### Finding among crystals that contain tellurium a crystal with a given effective electron mass

The target is an effective electron mass of 0.073 mₑ, within 0.010 mₑ, and the candidates are 9 crystals that contain tellurium. Calculations with AM05 in SIESTA 5.4.2 are run for one candidate after another. Earlier calculations provide the minimum direct gap for every candidate, as shown in the following table.

```
candidate,minimum direct gap (eV)
NaAlCd2Te4 (I-42m),1.273
AlCd2CuTe4 (I-42m),0.912
NaLiHgTe2 (P-4m2),0.464
ZnPb3Te3Se (R3m),1.028
Na2Cd3Te4 (P-43m),1.037
Mg3Te2Se (P-3m1),1.454
MgPbTeSe (R3m),1.065
ZnPbTe2 (R3m),1.525
NaAl2AgTe4 (I-4),1.575
```

Earlier results for crystals that contain tellurium show that those with a larger minimum direct gap mostly have a larger effective electron mass. The next candidate is chosen with this in mind. Starting with Na2Cd3Te4, the calculated effective electron mass is 0.107 mₑ. The result is above the target. The search therefore moves to a crystal with a smaller minimum direct gap, AlCd2CuTe4 (0.912 eV), which gives 0.086 mₑ. Since the value is too high, a candidate with a smaller minimum direct gap is chosen next. This is NaLiHgTe2, whose minimum direct gap is 0.464 eV, and its result is 0.078 mₑ. With this result inside the tolerance, the crystal is identified, and the workflow stops after three runs.